Screening of crystals that contain germanium for a prescribed volume per atom

Sought is the crystal among 8 crystals that contain germanium with a volume per atom of 17.45 Å³, within 0.10 Å³. The volume per atom is calculated one candidate at a time with RPBE in VASP 6.6.1. Known values of the mean atomic mass for all candidates are as follows.

\begin{tabular}{lr}
\hline
candidate & mean atomic mass (u) \\
\hline
Os3Ge (Cu3Au type) & 160.8 \\
HfGe (CsCl type) & 125.6 \\
GaGe (zinc blende) & 71.2 \\
Zr3Ge (Fm-3m) & 86.6 \\
CaPd2Ge2 (I4/mmm) & 79.6 \\
WGe (rock salt) & 128.2 \\
ScGe (Cmcm) & 58.8 \\
LaRhGe3 (I4mm) & 91.9 \\
\hline
\end{tabular}

In choosing among the candidates, use is made of the observation that, for crystals that contain germanium, a higher mean atomic mass mostly goes with a smaller volume per atom.

A volume per atom of 20.89 Å³ is obtained for Zr3Ge, the first candidate. Too high. A higher mean atomic mass is chosen next, that of HfGe (125.6 u), which yields 19.23 Å³. Since the value is too high, Os3Ge is calculated next for its higher mean atomic mass of 160.8 u. The result is 14.79 Å³. A straight line through the last two points meets the target at a mean atomic mass of about 139.7 u. The nearest remaining crystal is WGe (128.2 u), which gives 17.47 Å³. With four runs made in total, this crystal is identified as the one sought.